## Which of the crystals of four elements reaches the wanted elastic constant C11?

Among 13 crystals of four elements, we look for an elastic constant C11 of 402.63 GPa, within 20.00 GPa. One candidate at a time, PET-OMat-S calculations in UPET 0.3.1 give the elastic constant C11.

Previous calculations supply the mean nearest-neighbour distance for all candidates. We list them here.

| candidate | mean nearest-neighbour distance (Å) |
|---|---|
| Al3CuAs2Se2 (P-4m2) | 2.4520 |
| Sc2AlGa2N5 (R3m) | 2.1496 |
| CdSnSeO2 (P4/mmm) | 2.3284 |
| YSc2GaN4 (I4/mmm) | 2.1965 |
| Ti2VCN2 (I4/mmm) | 2.0891 |
| AlCoAgPt (F-43m) | 2.6584 |
| Ni3Mo3SiGe2 (P-6) | 2.4079 |
| Ti3Al3RhRu5 (P4mm) | 2.6100 |
| VMo4Si2Ge (I4/mcm) | 2.5295 |
| NaBiSeS (R3m) | 2.9119 |
| FeCoNiPt (R3m) | 2.5188 |
| TiNb2CN2 (I4mm) | 2.1565 |
| CoAgAu4Sn6 (P3m1) | 2.7641 |

For crystals of four elements, earlier results link a larger mean nearest-neighbour distance to a lower elastic constant C11 in most cases, and we pick candidates accordingly.

We begin with Ti2VCN2 and obtain an elastic constant C11 of 534.57 GPa.

This is too high, so we move to a crystal with a larger mean nearest-neighbour distance: CdSnSeO2, with 2.3284 Å. It gives 263.62 GPa.

From the last two points, a straight line gave about 2.2056 Å for the mean nearest-neighbour distance at the target. YSc2GaN4, with 2.1965 Å, was nearest among those left and gave 295.19 GPa.

Since the value is too low, we try Sc2AlGa2N5, which has a smaller mean nearest-neighbour distance (2.1496 Å). It gives 399.34 GPa.

So this crystal is the one we look for, found after four runs.